Here we're looking for the share of Sb replaced by As that gives BSb (zinc blende) a transverse speed of sound of 3.464 km/s, within 0.030 km/s. The calculations are done with PET-OMAD-S in UPET 0.3.1. Keep in mind that the choices are 0, 25, 50, 75 and 100 %. We can't do a run at any other setting.

Our first run is at 100 %, and it comes out at 4.527 km/s. Too high on the first try, and that was at the end of the range, so there is nothing further in that direction. We go to 50 %, which comes out at 3.788 km/s. If you draw a straight line through the last two points, it reaches the target near 28 %. So we go to 25 %, the closest available, and get 3.522 km/s. That moved us toward the target but not all the way, so we push on to 0 %. It gives 3.382 km/s. The target of 3.464 km/s lies between the results for 0 % and 25 %, which are neighbouring settings, but neither one is within the tolerance. The closer of the two is 25 %, at 3.522 km/s. A straight line between the two results would hit the target at about 15 %.